This entry tracks a search for the biaxial strain in the (001) plane that brings the mean nearest-neighbour distance of CoMoSi (half-Heusler) to 2.3824 Å, within 0.0009 Å, using PET-OMat-S calculations in UPET. Bear in mind that we can only look at -3, -2, -1 and 0 %, since those are the settings for which runs can be done here.

The first run, at −2 %, gives 2.3876 Å. The value so far is too high. Since stretching a crystal usually moves its atoms apart, the next setting to try is −3 %, which gives 2.3826 Å. This is within the tolerance of the target, so the search stops here after two runs.